Finding the strain along [010] under uniaxial stress that gives ZrTaVSi6 (P2) a chosen volume per atom

Suppose we need the volume per atom of ZrTaVSi6 (P2) to be 14.54 Å³, within 0.01 Å³. We find the strain along [010] under uniaxial stress that achieves this by calculating with PET-MAD-S 1.6 in UPET at one setting after another. The calculations can only be run at the following settings: -0.75, 0, +0.75 and +1.5 %.

A first run at 0 % returns 14.40 Å³. The result so far is too low. Since stretching a crystal usually gives it more volume, the next setting should lie on the side that corrects this, so we ran +0.75 %, which gave 14.47 Å³. A straight line through the last two runs reaches the target at about +1.50 %. The nearest available setting is +1.5 %, which gives 14.54 Å³. The value is within the tolerance, which completes the search after three runs.